The aim is the strain along [11-20] under uniaxial stress at which the volume per atom of Si9GeSn6 (R3m) comes to 25.956 Å³, within 0.009 Å³. The runs use PBEsol in CP2K. Only the settings -1.5, -1, -0.5 and 0 % can be computed.

Starting at 0 %, the value is 26.013 Å³. So far the result is too high. Because stretching a crystal usually gives it more volume, the search moves to -1 %. The result there is 25.905 Å³. By a linear estimate the target lies at about -0.53 %. The run at -0.5 %, the nearest setting, gives 25.962 Å³. The value falls within the tolerance, and no further runs are needed.